A search over the pressure for a desired lattice parameter c in ZrTaWN3 (P3m1)

For ZrTaWN3 (P3m1), the pressure is to be found at which the lattice parameter c equals 7.310 Å within 0.006 Å. To this end, a series of calculations is performed in UPET with PET-OMAD-S. Runs were possible at 0, 5, 10 and 20 GPa only, and the discussion below is confined to these settings.

At 0 GPa, the initial calculation yields a value of 7.340 Å. At 5 GPa, the calculation gives 7.308 Å. This setting was selected because the preceding value was too high and because pressure usually shortens the lattice parameters.

As this value is within the tolerance of the target, the search is concluded, having required two runs in total. Interpolation between the calculated points indicates that exactly 7.310 Å would correspond to a setting of about 4.69 GPa.